The task is to find, among 11 films that contain silver, one whose ionisation energy is 5.813 eV within 0.050 eV. The ionisation energy comes from r2SCAN calculations in the unnamed plane-wave code, run for one candidate at a time. For each candidate, the band gap from earlier calculations is as follows.

| candidate | crystal structure | film | band gap (eV) |
|---|---|---|---|
| LaAgSO(100) | P4/nmm | 12.3 Å | 1.45 |
| InAgO2(11-20) | R-3m | 9.8 Å | 0.83 |
| BaTiAg2S4(010) | I222 | 7.0 Å | 1.52 |
| AgSbSe(010) | Pnma | 4.3 Å | 0.52 |
| InAgSe2(110) | I-42d | 13.1 Å | 1.17 |
| Mg2AlAgS4(100) | I-42m | 8.5 Å | 1.95 |
| TlAgTe(010) | Pnma | 9.7 Å | 1.24 |
| Li5Zn7Ag2P7(110) | – | 14 Å, Ag at the surface | 1.03 |
| GaAg2BS4(100) | I-4 | 11.0 Å | 1.45 |
| InCdAgSe3(010) | Cm | 6.4 Å | 1.47 |
| CoAgO2(11-20) | P6_3/mmc | 7.1 Å | 0.27 |

In earlier results for films that contain silver, the band gap and the ionisation energy mostly rise together. A larger band gap therefore points to a higher ionisation energy, and that guides the choice. For InAgO2(11-20), the first candidate, the result is 5.211 eV. That is too low, so the next pick has a larger band gap: InAgSe2(110), with 1.17 eV. It gives 5.833 eV. That result is within the tolerance of the target, so this is the crystal the search was after.